**Matching a wanted ionisation energy within a set of sheets that contain tellurium**

Which of 8 sheets that contain tellurium has an ionisation energy of 4.88 eV, within 0.02 eV? The ionisation energy is calculated for one candidate at a time, with vdW-DF-C09 in SIESTA 5.4.2. The table below shows the band gap for each candidate. The values come from earlier calculations.

```
candidate          form  band gap (eV)
GeBi2Te4   single layer           1.07
SrBi2Te4   single layer           1.28
BiSbTe3        2 layers           0.50
Bi2Te3         2 layers           0.57
SnBi2Te4   single layer           0.87
MoTe2          3 layers           0.83
GeTe       single layer           0.79
PbBi2Te4   single layer           1.13
```

Among sheets that contain tellurium, a larger band gap mostly goes with a higher ionisation energy. This follows from earlier results and guides the search.

1. First, SnBi2Te4 is calculated. The result is 5.16 eV.
2. The result is above the target. The next choice is GeTe, with a smaller band gap of 0.79 eV. It gives 4.25 eV.
3. The last two results, on a straight line, put the target near 0.85 eV in band gap. The nearest remaining candidate, MoTe2 (0.83 eV), gives 4.88 eV.

The value fits the target within the tolerance. The search ends after three runs.